Using VASP with r2SCAN, several runs were made to find the biaxial strain in the (0001) plane at which SiC (P6_3mc) has a mean nearest-neighbour distance of 1.850 Å, allowing a difference of 0.002 Å. Only a fixed set of settings is available for the runs, namely -2.4, -1.6, -0.8 and 0 %.

At 0 %, the first calculation gives 1.884 Å. At this stage the value is too high. Since stretching a crystal usually moves its atoms apart, the search moved to −1.6 %, and the calculation there gave 1.861 Å. A straight line through the last two runs reaches the target at about −2.37 %. The nearest setting available is −2.4 %, which gives 1.850 Å. This meets the target of 1.850 Å within the tolerance, and the search ends.